At which share of Al replaced by Ga does the mean nearest-neighbour distance of Al2InN3 (Cm) come to 1.9463 Å? The answer is found by calculations with PBE in VASP. A deviation of up to 0.0010 Å is accepted. Runs are possible only at the following settings: 0, 25, 50, 75 and 100 %.

At 25 %, the first run gives 1.9503 Å. The first value exceeds the target. To find the direction, a second run is made at 0 %. Its result is 1.9441 Å. Between 0 % and 25 % there is no further setting to try. The target of 1.9463 Å falls between their two results, but both miss the tolerance. The best available setting is 0 %, which gives 1.9441 Å. A linear estimate puts the target at roughly 9 %.